Screening of crystals that contain ruthenium for a target density

Calculations with r2SCAN in the unnamed code are used to find, among 10 crystals that contain ruthenium, one with a density of 7.6 g/cm³ within 0.2 g/cm³. Each calculation treats a single candidate. For all candidates the mean atomic mass is available in advance. It is listed below.

\begin{tabular}{lr}
\hline
candidate & mean atomic mass (u) \\
\hline
FeCoRuGe (F-43m) & 72.1 \\
Al8FeRuOs2 (Pm) & 62.8 \\
TiTaRhRu (P4mm) & 108.2 \\
RuSe2 (Pa-3) & 86.3 \\
Ir3RuO8 (Immm) & 67.1 \\
ZrRuSi (P2\_1/m) & 73.5 \\
TaRuPb2O6 (P4/mmm) & 79.2 \\
Co3NiRuSi10 (Cm) & 41.2 \\
BaCaRu2O6 (Fm-3m) & 47.6 \\
Nb4Ru2CN (P-3m1) & 75.0 \\
\hline
\end{tabular}

Among crystals that contain ruthenium, a higher mean atomic mass has mostly gone with a higher density in earlier results, and the choice is made accordingly.

The search begins with Ir3RuO8. Its density is 10.6 g/cm³.

Being above the target, the result points to a crystal with a lower mean atomic mass. For Co3NiRuSi10, with 41.2 u, the calculation gives 5.2 g/cm³.

A straight line through the last two results places the target at a mean atomic mass of about 52.7 u. Of the remaining candidates, BaCaRu2O6 comes nearest (47.6 u), and it gives 6.4 g/cm³.

The result falls short of the target. The next candidate is therefore Al8FeRuOs2, whose mean atomic mass is higher at 62.8 u. Its result is 7.6 g/cm³.

The crystal sought has thereby been found, after four runs in total.